# The biaxial strain in its plane at which GaS (single layer) reaches a set band gap

The target is a band gap of 2.5 eV for GaS (single layer), with a tolerance of 0.1 eV. The setting varied is the biaxial strain in its plane. Each run uses PBE in Quantum ESPRESSO 7.5. Calculations are available only at -1.2, 0, +1.2 and +2.4 %.

Run 1 is at +1.2 % and gives 2.0 eV. The value so far is below the target. The direction of change is not yet known. A second run at 0 % gives 2.2 eV. The straight line through the last two points gives -1.8 %. The nearest possible setting is -1.2 %. There the value is 2.5 eV. The result at -1.2 %, 2.5 eV, meets the target. No further run is needed.

The following table repeats the runs from the text. Their order matches the order in which they were made.

\begin{tabular}{lr}
\hline
strain (\%) & band gap (eV) \\
\hline
1.2 & 2.0 \\
0 & 2.2 \\
-1.2 & 2.5 \\
\hline
\end{tabular}